Which of these 13 oxygen vacancies in crystals that contain oxygen has a defect formation energy of 6.667 eV, within 0.100 eV? We calculate the defect formation energy with SevenNet-l3i5+D3(BJ) in SevenNet 0.13.0, one candidate at a time. From earlier calculations we already know the maximum shift of a host atom of every candidate. These values are collected in the following table.

```
candidate	crystal structure	defect	max. shift of a host atom (Å)
La2LuYO6	P3m1	O vacancy (next to 3 La and 1 Y), cell of 29 atoms	0.14
Zr2SiGeO8	I-4	O vacancy (next to 1 Ge), cell of 23 atoms	0.39
SiGeN2O	Cm	O vacancy (next to 2 Si), cell of 29 atoms	0.27
La2Ti2SiO9	C2/m	O vacancy (site 7 of 7), cell of 27 atoms	0.18
AlGaIn2O6	Cm	O vacancy (next to 3 In), cell of 29 atoms	0.50
ZnN2O6	Pa-3	O vacancy, cell of 35 atoms	0.24
KCaCO3F	P-6m2	O vacancy, cell of 27 atoms	0.21
ZrTi3O8	P1	O vacancy (site 6 of 8), cell of 23 atoms	0.40
SiGeO4	P-42_1m	O vacancy (next to 1 Ge and 2 Si), cell of 23 atoms	0.41
Mg2ZnCdO4	P4/mmm	O vacancy (next to 4 Mg and 2 Zn), cell of 31 atoms	0.21
In2Si2O7	C2/m	O vacancy (site 2 of 3), cell of 32 atoms	0.38
CeSO	P3m1	O vacancy (site 2 of 3), cell of 35 atoms	0.34
Zn3CdSn2O8	Imm2	O vacancy (next to 1 Cd, 1 Sn and 2 Zn), cell of 27 atoms	0.37
```

Among oxygen vacancies in crystals that contain oxygen, a larger maximum shift of a host atom has mostly gone with a lower defect formation energy in earlier results. This tells us where to look first. For the O vacancy in SiGeN2O, our first candidate, the calculation gives 6.069 eV. We fell short, so next comes the O vacancy in ZnN2O6, whose maximum shift of a host atom of 0.24 Å is smaller. Its result is 1.309 eV. Here the rule of thumb fails: the O vacancy in ZnN2O6 takes us further from the target. The maximum shift of a host atom alone does not decide the result, but we continue. To bring the result up, we pick a crystal with a smaller maximum shift of a host atom, namely the O vacancy in La2Ti2SiO9 at 0.18 Å. The calculation gives 5.769 eV. A linear estimate from the last two results points to a maximum shift of a host atom near 0.17 Å. The closest remaining candidate is the O vacancy in La2LuYO6 (0.14 Å), which gives 6.631 eV. This crystal is the one we were looking for, since its result lies within the tolerance of the target.